The question here is simple: which strain along [001] under uniaxial stress gives IrO2 (rutile) a density of 11.57 g/cm³, to within 0.01 g/cm³? We answer it step by step with r2SCAN calculations in the unnamed plane-wave code. We are limited to a fixed set of settings here, namely -3, -1.5, 0, +1.5 and +3 %, so no other values can be chosen.

At 0 %, the first run comes out at 11.70 g/cm³.

At the moment the value is too high. It helps to recall that stretching a crystal usually lowers its density. Following this, we choose +3 %, and the result is 11.57 g/cm³. This lies within the tolerance, so the search is finished after two runs.